## Searching crystals of space group P3m1 for a target band gap

Calculations with RPBE in SIESTA are run on one candidate at a time to find which of 8 crystals of space group P3m1 has a band gap of 1.08 eV, within 0.04 eV. The calculations start from crystal structures that had previously been relaxed with PBEsol. For every candidate, the mean atomic mass is known in advance and is listed in the following table.

| candidate | mean atomic mass (u) |
|---|---|
| HfSiC2 | 57.65 |
| TaNbC2 | 74.47 |
| CuAgIr | 121.21 |
| ZrSiC2 | 35.83 |
| ZnCdO2 | 52.45 |
| MnSnBiN | 99.16 |
| MgZnO2 | 30.42 |
| ZrTiNbN3 | 45.67 |

Earlier results for crystals of space group P3m1 show that those with a higher mean atomic mass mostly have a smaller band gap, and this guided the choice of candidates.

The first candidate is ZrTiNbN3, which gives 0.00 eV. The result is too low. A crystal with a lower mean atomic mass is chosen next, namely MgZnO2, with 30.42 u, and the calculation gives 2.54 eV. According to a linear estimate based on the last two results, a mean atomic mass of about 39.19 u should meet the target. Of the remaining candidates, ZrSiC2 lies closest at 35.83 u, and the calculation returns 0.67 eV. The search ended after three runs without a match. Taken together, the results so far and the rule that guided the search point to a crystal with a mean atomic mass between 30.42 u and 35.83 u, but none of the untried candidates falls in that range. The closest result was that of ZrSiC2, at 0.67 eV.